Here we search for the pressure that brings the band gap of LuCrO3 (Pnma) to 0.92 eV, to within 0.01 eV. Each trial is a calculation with PBEsol in VASP 6.6.1. Only 0, 3, 6 and 9 GPa are available as settings for the runs, and any answer must be chosen from among them.

At 0 GPa, the starting point of the search, the result is 1.07 eV. Since the first run sat at the edge of the available settings and its value was too high, all remaining candidates lie on one side. Of these, 3 GPa comes next, and it gives 1.02 eV. From a linear estimate based on the latest two runs, the target should be reached at about 9.0 GPa. We choose 9 GPa as the nearest setting and obtain 0.91 eV. This is close enough to 0.92 eV to count as a match, so no further runs are needed. In total we made three runs.